The question is which of 12 crystals that contain indium reaches a formation energy of -0.091 eV/atom within 0.020 eV/atom. Calculations with PBEsol in SIESTA 5.4.2 address one candidate at a time.

The table lists the mean atomic mass of each candidate, known beforehand.

```
candidate    structure  mean atomic mass (u)
InAg             Fd-3m                   111
In2Ni2SnSb       P-4m2                    98
InPd5              R32                   108
In2CuAgSe4        Aem2                    90
LiMg2In2Ni3      P-4m2                    58
Y2Sc4InN7         I4mm                    41
Ga2InSbP2         Imm2                    73
Mg2InN            R-3m                    44
In4P3Cl3            Cm                    66
In8Sb4AsP3        P3m1                    98
GaInAsN             Pm                    68
Al2Ga2InP5       I-4m2                    46
```

Among crystals that contain indium, a higher mean atomic mass mostly goes with a higher formation energy, according to earlier results. The search uses this. LiMg2In2Ni3 is calculated first: -0.193 eV/atom. Below target. In4P3Cl3, whose mean atomic mass is higher at 66 u, gives -0.488 eV/atom. For In4P3Cl3 the result moved the wrong way. This shows that mean atomic mass alone does not determine the outcome. The search continues. Since the result falls short of the target, the next candidate has a higher mean atomic mass. I took In2CuAgSe4 (90 u) and obtained -0.321 eV/atom. The value is too low. In2Ni2SnSb, with a higher mean atomic mass of 98 u, comes next and gives -0.101 eV/atom. With a target of -0.091 eV/atom, this crystal meets the criterion, and no further crystals are needed.